**Tuning the volume per atom of Sb4Se3S3 (Pmn2_1) through the biaxial strain in the (010) plane**

The question here is at which biaxial strain in the (010) plane the volume per atom of Sb4Se3S3 (Pmn2_1) comes to 24.31 Å³, to within 0.02 Å³. Calculations with LDA in CP2K 2026.2 are used to find it. Keep in mind that runs are possible at -2.4, -1.6, -0.8 and 0 % and at no other settings.

We begin at -0.8 %, which gives 24.52 Å³. The result is too high. Physics helps with the next choice here: stretching a crystal usually gives it more volume. Following this, we move to -2.4 %, which gives 24.31 Å³. Since this falls within the tolerance, the search ends after two runs.